### A screen of elemental crystals by elastic constant C13

Which of 16 elemental crystals has an elastic constant C13 of 70.6 GPa, within 7.0 GPa? The elastic constant C13 is calculated for one candidate at a time, with r2SCAN in the unnamed plane-wave code.

The table lists the volume per atom of each candidate, taken from earlier calculations.

| candidate | volume per atom (Å³) |
|---|---|
| Ge (P6_3/mmc) | 22.810 |
| Re (hcp) | 14.696 |
| Ag (P6_3/mmc) | 17.293 |
| Ru (hcp) | 13.489 |
| Ti (hcp) | 17.301 |
| Sn (R-3) | 31.465 |
| Na (I4/mmm) | 37.657 |
| Mg (I4/mmm) | 22.533 |
| Si (P6_3/mmc) | 20.166 |
| Au (P6_3/mmc) | 17.555 |
| Hf (P6/mmm) | 22.053 |
| Mg (hcp) | 22.554 |
| Si (I4/mmm) | 21.281 |
| Ti (P6/mmm) | 17.014 |
| Si (diamond) | 20.171 |
| C (I4/mmm) | 5.957 |

Within elemental crystals, those with a larger volume per atom have mostly shown a lower elastic constant C13 in earlier results, and this guides the search.

The search begins with Si (P6_3/mmc). Its elastic constant C13 is 35.4 GPa. This is too low, so a crystal with a smaller volume per atom is tried next: Ag, whose volume per atom is 17.293 Å³. It gives 72.4 GPa. With this result, the search has found its crystal after two runs.